Among 9 crystals of the NiAs type, we look for one whose transverse speed of sound is 2.3 km/s, to within 0.1 km/s. Each candidate is calculated in turn with r2SCAN, using GPAW 26.7.0.

The table below lists the mean nearest-neighbour distance of each candidate, as known from earlier calculations.

| candidate | mean nearest-neighbour distance (Å) |
|---|---|
| TaAs | 2.622 |
| GaAs | 2.676 |
| AlN | 2.038 |
| HfC | 2.369 |
| SiGe | 2.614 |
| GeSn | 2.892 |
| TaC | 2.275 |
| LiBr | 2.746 |
| PdTe | 2.807 |

Among crystals of the NiAs type, a larger mean nearest-neighbour distance has mostly gone together with a lower transverse speed of sound in earlier results, and the search makes use of this.

The first candidate is TaC, whose transverse speed of sound comes out as 3.7 km/s. Too high. Following the rule of thumb, we choose SiGe, whose mean nearest-neighbour distance of 2.614 Å is larger, and find 2.7 km/s. The two latest results, taken on a straight line, point to a mean nearest-neighbour distance of roughly 2.750 Å. We choose LiBr, whose mean nearest-neighbour distance of 2.746 Å is the nearest remaining, and obtain 2.2 km/s. This crystal satisfies the search, which ends here after three runs.